CHGNet 0.3.0 calculations in the chgnet package are used to find the share of P replaced by S at which the lattice parameter a of AlP (wurtzite) equals 3.8570 Å to within 0.0020 Å. Runs are available at 0, 5.56, 12.5 and 25 % and at no other settings.

The first run, at 0 %, gives 3.8923 Å. With the first run at a limit of the range and its value too high, the remaining choices all lie on one side. The run at 5.56 % yields 3.8777 Å. The linear estimate from the last two runs is about 13.4 %. The nearest setting we can use is 12.5 %, and it gives 3.8622 Å. The change was in the right direction but too small. Going further, to 25 %, gives 3.8568 Å. That is within the tolerance, and the search stops here, after four runs in total. By interpolation, the setting for exactly 3.8570 Å lies at about 24.54 %.